The lattice parameter b of H5C9SClO (P-1) as a function of pressure

We want to find the pressure at which H5C9SClO (P-1) has a lattice parameter b of 8.86 Å, to within 0.02 Å. The calculations use MACE-MPA-0+D3(BJ) in MACE. Keep in mind that the runs are limited to 0, 1, 2, 3 and 4 GPa.

A first run at 3 GPa comes out at 8.59 Å.
The current value is too low. From physics, pressure usually shortens the lattice parameters, so the search moves on to 2 GPa. The result is 8.71 Å.
Drawing a straight line through the last two results, we expect the target at about 0.8 GPa. At 1 GPa, the nearest setting we can use, the result is 8.79 Å.
A linear estimate from the last two points puts the target near 0.1 GPa, so we run at 0 GPa, the closest setting, and get 8.87 Å.
That is within the tolerance, so the search ends here after four runs.

Putting it all together, the runs appear below in the sequence they were carried out.

| pressure (GPa) | b (Å) |
|---|---|
| 3 | 8.59 |
| 2 | 8.71 |
| 1 | 8.79 |
| 0 | 8.87 |